The aim was to find the strain along [11-20] under uniaxial stress at which the mean nearest-neighbour distance of ZrTi5 (P-6m2) reached 2.881 Å, within 0.001 Å. This was determined by calculations with PET-MAD-S 1.6 in UPET. The available settings were limited to 0, +1, +2 and +3 %, and no runs were made at other values.

Starting at 0 %, the calculation returned 2.891 Å.

The value from the first run was too high, and that run had already used a setting at the limit of the range. This left settings on one side only. The run with +2 % gave 2.881 Å.

This met the tolerance, and the search stopped after two runs.